For GaAlP2 (P-4m2), the strain along [001] under uniaxial stress is varied until the band gap equals 1.36 eV within 0.01 eV. Each run is an LDA calculation in GPAW. The set of permitted settings is -0.75, 0, +0.75 and +1.5 %. Runs outside this set are not possible.

A first calculation at 0 % returns 1.44 eV. The value is too high, and the direction of change is not yet known. A second run at +1.5 % gives 1.36 eV. This is within tolerance of the target, and the search ends.